The question is at which share of Se replaced by S the volume per atom of Ga2TeSe2 (I4_1md) reaches 25.176 Å³, within 0.200 Å³. We answer it with PBEsol calculations in VASP 6.6.1. Only 0, 25, 50, 75 and 100 % are possible settings for a run here.

The first calculation is at 0 %, and it gives 28.172 Å³. The first run used an end of the available range and gave a value above the target. Only settings on one side remain, so 25 % is run next. It gives 27.368 Å³. A straight line through the last two runs reaches the target at about 93 %. The nearest available setting is 100 %, and it gives 25.114 Å³. That is inside the tolerance. No further runs are needed.